Which of 14 crystals that contain manganese has a Fermi velocity of 2.627 ×10⁵ m/s, within 0.100 ×10⁵ m/s? The Fermi velocity is calculated with PBEsol in Quantum ESPRESSO, one candidate at a time. Earlier calculations give the volume per atom of each candidate, as listed in the table below.

```
candidate              volume per atom (Å³)
MnNi2Pt (Pmmm)                        12.15
ScVMnCo (P4mm)                        12.94
MnN (NiAs type)                        7.96
MnNiTe2 (R-3m)                        19.95
MnZnSeS (R3m)                         17.29
MnNiPt (P3m1)                         13.09
Ti2MnIr (P4/mmm)                      13.55
MnHgTe2 (P-4m2)                       32.28
MnInNi2 (Heusler)                     13.16
Mn2CoSi (F-43m)                       10.67
MnCoSe (half-Heusler)                 14.07
MnPd3 (Cu3Au type)                    14.34
MnCo2Si (Heusler)                     10.75
MnNiPd2 (Pmm2)                        13.30
```

For crystals that contain manganese, earlier results show that volume per atom and Fermi velocity mostly rise together: a larger volume per atom usually means a higher Fermi velocity. The choice follows from this. The first candidate is MnNiPt, with a Fermi velocity of 3.144 ×10⁵ m/s. Since the value is too high, we choose Mn2CoSi, whose volume per atom is smaller, at 10.67 Å³. Its result is 1.426 ×10⁵ m/s. A linear estimate based on the last two results points to a volume per atom of about 12.36 Å³. We take MnNi2Pt, whose volume per atom of 12.15 Å³ is closest among those left, and get 2.131 ×10⁵ m/s. The result is below the target. We therefore turn to a crystal with a larger volume per atom, namely ScVMnCo (12.94 Å³), and obtain 2.341 ×10⁵ m/s. To summarize the outcome: the wanted crystal should have a volume per atom between 12.94 Å³ and 13.09 Å³, judging by the results and by the rule used throughout. None of the untried candidates lies there, so the search stops without a match. For reference, the closest value is 2.341 ×10⁵ m/s, found for ScVMnCo.